## Matching a wanted volume per atom within crystals that contain germanium

Which of these 15 crystals that contain germanium has a volume per atom of 34.516 Å³, within 0.500 Å³? The volume per atom is calculated for one candidate at a time with PBE in VASP.

The mean atomic mass of each candidate is known in advance and listed here.

| candidate | structure | mean atomic mass (u) |
|---|---|---|
| V5Si2Ge | I4/mcm | 47.9 |
| NiPt7Si4Ge4 | Pm | 114.2 |
| Si2GePb5 | Cm | 145.6 |
| PdGe | Pnma | 89.5 |
| Li2AuGe | F-43m | 70.9 |
| ErCo6Ge4Sn2 | P6/mmm | 80.7 |
| GeSnSe2 | R-3m | 87.3 |
| V10Si3Ge3 | Fmm2 | 50.7 |
| Dy2CoSi3Ge | Cmcm | 77.3 |
| GePSe3 | P2_1/c | 68.1 |
| GeSnSe2 | Cm | 87.3 |
| Y4Fe9Si3Ge2 | R-3m | 60.4 |
| BaAlGeH | P3m1 | 59.5 |
| GePbAsN | P3m1 | 92.2 |
| Ni8SiGe3 | P-6m2 | 59.6 |

We can use a trend seen before in crystals that contain germanium: a higher mean atomic mass mostly comes with a larger volume per atom. It points to the next candidate.

Candidate one is GePbAsN, which gives 19.806 Å³.

The value falls short, so we pick Si2GePb5, with a higher mean atomic mass of 145.6 u. Its result is 34.648 Å³.

That matches 34.516 Å³ within the tolerance, so this is our crystal.